The question addressed here is which of 9 crystals of space group Cm that contain oxygen reaches a band gap of 2.7 eV, allowing a deviation of 0.1 eV. Candidates were calculated singly with PBE in GPAW. Earlier calculations provide the formation energy for every candidate, as given in the following table.

\begin{tabular}{lr}
\hline
candidate & formation energy (eV/atom) \\
\hline
WMoPb4O10 & -1.703 \\
Sc2HfSiO7 & -3.237 \\
Sc2TaNbO8 & -3.018 \\
Sc2ZrSiO7 & -3.240 \\
Zn2SnO3 & -1.215 \\
Tl6SbAsO6 & -0.809 \\
Ti3GeO8 & -2.649 \\
Sc2TiSiO7 & -3.191 \\
Ta2MnFeO8 & -2.207 \\
\hline
\end{tabular}

The selection is guided by earlier results for crystals of space group Cm that contain oxygen: in these, a higher formation energy mostly goes with a smaller band gap.

1. The first candidate is Sc2ZrSiO7, whose band gap comes out as 4.4 eV.
2. To lower the result, a candidate with a higher formation energy is needed. Ti3GeO8, at -2.649 eV/atom, gives 2.7 eV.

This is the crystal that was looked for, and the search concludes after two runs.